We calculate the minimum direct gap of 10 crystals that contain arsenic with PBEsol+D3 in GPAW 26.7.0, one candidate at a time, until one comes within 0.04 eV of 0.93 eV. We started from structures that had been relaxed with r2SCAN. For every candidate the mean atomic mass is known in advance, as shown here.

| candidate | mean atomic mass (u) |
|---|---|
| Al3InAsP3 (Pmm2) | 45.45 |
| Al2GaAs3 (P3m1) | 58.08 |
| AlGa4As4P (Imm2) | 63.65 |
| In4AsP3 (Cm) | 78.39 |
| Al3GaAsP3 (Pmm2) | 39.81 |
| Ga5As3P2 (Imm2) | 63.53 |
| Al3BAsP3 (Pmm2) | 32.45 |
| AlGa2As3 (Cm) | 65.20 |
| AlIn3AsP3 (P3m1) | 67.41 |
| LuMgCuAs2 (P3m1) | 82.53 |

The search draws on a trend seen in earlier results for crystals that contain arsenic: a higher mean atomic mass mostly comes with a smaller minimum direct gap.

The first candidate is Al3GaAsP3, and its minimum direct gap comes out at 1.45 eV. We need to come down, so we try Ga5As3P2, whose mean atomic mass of 63.53 u is higher. The calculation gives 0.92 eV. Since the value is within the tolerance, this is the crystal the search was meant to find.